## Searching crystals of space group R3m that contain sulfur for a crystal with the formation energy I need

The aim is to find, among 12 crystals of space group R3m that contain sulfur, a crystal whose formation energy is -0.39 eV/atom to within 0.01 eV/atom. Each candidate is calculated in turn with LDA using SIESTA.

The mean atomic mass, known beforehand for all candidates, is given in the table below.

```
candidate  mean atomic mass (u)
Hg5Te4S                   154.5
Bi4Te3S3                  131.5
InBi3S6                    93.4
SnPb4Te4S                 149.0
InAgS2                     71.7
ScSb3Te5S                 108.0
GaAuTeS                   106.6
InCdPS                     72.6
InAuTeS                   117.9
AlAuTeS                    95.9
WTeS                      114.5
ZnPbSeS                    95.9
```

The choice of candidates is guided by earlier results for crystals of space group R3m that contain sulfur, in which a higher mean atomic mass has mostly gone together with a higher formation energy.

Starting with ScSb3Te5S, the calculation gives -0.42 eV/atom.

The result is too low, so a crystal whose mean atomic mass is higher comes next. That is WTeS (114.5 u), which gives -0.49 eV/atom.

The result for WTeS moved away from the target, against the rule of thumb, so the mean atomic mass is evidently not all that matters. The search continues regardless. As the result lies below the target, the search continues with Bi4Te3S3, where the mean atomic mass is higher at 131.5 u, and obtains -0.39 eV/atom.

That matches the target of -0.39 eV/atom, and the search ends after three runs.